In this exercise we look for the biaxial strain in the (11-20) plane at which InAu3Sn4 (P-3m1) has a mean nearest-neighbour distance of 2.8010 Å, within 0.0010 Å. The calculations are done with LDA in SIESTA 5.4.2. Runs are available only at -2.25, -1.5, -0.75 and 0 %, and no intermediate settings may be used.

We begin at -0.75 % and obtain 2.8089 Å. At this stage the value is too high. It is known that stretching a crystal usually moves its atoms apart, and so the setting -2.25 % should bring the value closer to the target. The run gives 2.7920 Å. A linear estimate from the last two points puts the target at roughly -1.45 %, so the next run is at -1.5 %, the nearest setting we can use. It yields 2.8008 Å. This falls within the tolerance, and with it the search ends after three runs in all.